Among 9 crystals of four elements, which one has an elastic constant C11 of 403 GPa, to within 8 GPa? Candidates are calculated one after the other with SevenNet-0 in SevenNet. For all candidates, the volume per atom has already been calculated. The values are collected below.

| candidate | volume per atom (Å³) |
|---|---|
| KNaSb2O6 (R3) | 15.4 |
| ZrCo6Si3Ge3 (P-6m2) | 12.8 |
| ZnAlGaSe4 (I-4) | 25.0 |
| Sr2IrSnO6 (P4/mmm) | 13.4 |
| SrAgSCl (P4/nmm) | 23.5 |
| HfVNiSi2 (I-4m2) | 14.6 |
| ZrHfCO (P4/mmm) | 12.3 |
| K4NaCuSb2 (R-3m) | 34.4 |
| KLaRu2O6 (P4/mmm) | 12.6 |

The selection of candidates is guided by earlier results for crystals of four elements, in which a larger volume per atom mostly goes with a lower elastic constant C11. KNaSb2O6 is taken as the first candidate. The calculated elastic constant C11 is 158 GPa. Since the result falls short of the target, the next candidate should have a smaller volume per atom. ZrHfCO, at 12.3 Å³, is selected and yields 404 GPa. This crystal is therefore the one sought, and the search ends after two runs.